### YCd3 (Fm-3m): adjusting the pressure to reach a set density

For YCd3 (Fm-3m), we look for the pressure at which the density comes to 7.90 g/cm³, allowing a deviation of 0.02 g/cm³. Each run uses optB88-vdW in CP2K. Calculations are available only at the following settings: 0, 1, 2, 3 and 4 GPa.

To start, we try 0 GPa, which gives 7.55 g/cm³. So far the result is too low. We know that pressure raises the density. Following that, the next run uses 2 GPa and yields 7.78 g/cm³. A straight line through the last two runs reaches the target at about 3.0 GPa. The nearest available setting is 3 GPa, which gives 7.89 g/cm³. This is within the tolerance, so the search ends.